The aim was to find which of 14 crystals of two elements had an effective electron mass of 0.50 mₑ, within 0.02 mₑ. The effective electron mass was calculated for one candidate at a time with PBEsol in Quantum ESPRESSO.

For reference, the candidates' band gaps from earlier calculations were as follows.

```
candidate	structure	band gap (eV)
Sb3N5	Cmcm	0.31
SiSe2	P6_222	0.92
CaCl2	fluorite	4.70
CaS	rock salt	2.16
Na3Sb	Fm-3m	0.49
Li3Sb	P6_3/mmc	0.40
SiO2	Imma	5.48
MgF2	Pa-3	6.80
Cu2Se	Pn-3m	1.67
MgH2	Pbcn	3.41
Li3As	P6/mmm	0.84
RuP2	Pnnm	0.47
ZnTe	zinc blende	1.27
RbF	rock salt	5.62
```

Earlier data on crystals of two elements linked a larger band gap with a larger effective electron mass in most cases. This relation, limited to crystals of two elements, directed the search. The search began with Sb3N5, which gave 0.10 mₑ. The result lay below the target. The next candidate, CaCl2, had a larger band gap (4.70 eV) and gave 0.77 mₑ. The last two results, joined by a straight line, pointed to a band gap of about 2.93 eV. Among the remaining crystals, MgH2 was closest at 3.41 eV, giving 0.51 mₑ. With this result inside the tolerance, the crystal was identified and no further candidates were examined. The search used three runs.